For NaCrSe2 (R-3m), the strain along [1-100] under uniaxial stress is sought that gives a volume per atom of 20.047 Å³ to within 0.010 Å³. Each setting is evaluated with PBEsol in GPAW. Runs can be carried out at -1.5, -0.75, 0, +0.75 and +1.5 %, and at no other settings.

The first run, at 0 %, gives 20.155 Å³. Given that stretching a crystal usually gives it more volume, and that the present value is too high, the setting -0.75 % follows. Its result is 20.090 Å³. A linear estimate based on the last two results gives about -1.25 %. At -1.5 %, the nearest available setting, the value is 20.019 Å³. The target 20.047 Å³ falls between the results for -1.5 % and -0.75 %, which are adjacent settings. Both miss the tolerance. Closest: -1.5 %, at 20.019 Å³. A straight line between the two results crosses the target near -1.20 %.

The runs described above are listed below in the order in which they were carried out.

```json
[
  {"strain (%)": 0, "volume per atom (Å³)": 20.155},
  {"strain (%)": -0.75, "volume per atom (Å³)": 20.090},
  {"strain (%)": -1.5, "volume per atom (Å³)": 20.019}
]
```